Search for the biaxial strain in the (001) plane that gives GePbSeS (Pm) a target band gap

At which biaxial strain in the (001) plane does GePbSeS (Pm) have a band gap of 0.57 eV? A deviation of up to 0.02 eV is accepted. The search uses rev-vdW-DF2 calculations run in CP2K. The set of accessible settings is limited to -2.4, -1.2, 0, +1.2 and +2.4 %.

The first run is made at 0 %. It gives 0.62 eV. This is above the target. A second point is needed to see the trend. It is taken at −2.4 % and gives 0.34 eV.

The target is bracketed by −2.4 % and 0 %. A run at −1.2 % follows. It gives 0.56 eV. The condition is fulfilled. No further runs are needed.